Among 10 crystals of three elements, we look for a crystal whose Debye temperature equals 787.6 K within 10.0 K. Each candidate is calculated in turn with PET-OMat-S in UPET 0.3.1.

The table below lists the mean atomic mass of each candidate, which is known beforehand.

| candidate | mean atomic mass (u) |
|---|---|
| TiAl6Ni (C2/m) | 33.56 |
| In2AsP (P3m1) | 83.88 |
| Co2PdPt (Pmmm) | 104.84 |
| Nb2Ni3Ag (R-3m) | 78.29 |
| NiCu9Pt2 (Cmmm) | 85.06 |
| MgGeN2 (R-3m) | 31.24 |
| Fe3RuSi4 (R3) | 47.62 |
| Si3Ge5Sn2 (Cm) | 68.48 |
| Nb5CN4 (I4/m) | 53.26 |
| Sn2PN (R-3m) | 70.60 |

We rely on earlier results for crystals of three elements, in which a higher mean atomic mass mostly accompanies a lower Debye temperature, to select among the candidates. Starting with NiCu9Pt2, we find a Debye temperature of 320.5 K. Since the result is too low, the next candidate has a lower mean atomic mass. For TiAl6Ni (33.56 u), we obtain 491.2 K. Being below the target, this points to a crystal with a lower mean atomic mass, and MgGeN2, at 31.24 u, yields 788.6 K. With this result, the search finds the crystal that matches the target of 787.6 K.